For WSnO5 (Pmc2_1), we look for the biaxial strain in the (100) plane that brings the density to 5.27 g/cm³, within 0.02 g/cm³. The runs are done with PBEsol in GPAW. Runs can only be done at 0, +1, +2 and +3 %. Nothing in between is available.

A first run at 0 % gives a value of 5.52 g/cm³. So far the result is too high. It is known that stretching a crystal usually lowers its density. This points to +2 % as the next setting, and it gives 5.28 g/cm³. This meets the tolerance, which ends the search after two runs.